Calculations with rev-vdW-DF2 in VASP are used to identify, among 12 crystals that contain selenium, a crystal with a volume per atom of 16.57 Å³, within 0.30 Å³. Candidates are taken one at a time.

Known values of the mean atomic mass for all candidates are given in the table.

```
candidate              mean atomic mass (u)
V2Te3Se (P3m1)                           94
HfPtMoSe6 (R3)                          105
Co3Se2S (P4/nmm)                         61
CdSnTeSe (P4/nmm)                       109
ScSb3Te2Se4 (Cm)                         98
WMoSnSe6 (P3m1)                          97
Bi4As2Se3 (P-3m1)                       136
GeSe (P3m1)                              76
ZrPbSe3 (R3m)                           107
Sr3Co2Se5Cl2 (I4/mmm)                    71
SnTeSe (P-6m2)                          108
CuSe (zinc blende)                       71
```

For crystals that contain selenium, a higher mean atomic mass has in earlier results usually been accompanied by a larger volume per atom. The next candidate was selected accordingly.

The first calculation, for CdSnTeSe, yields a volume per atom of 27.67 Å³. The result lies above the target, so Co3Se2S, whose mean atomic mass is lower at 61 u, is calculated next. It yields 16.78 Å³. This crystal is therefore the one sought.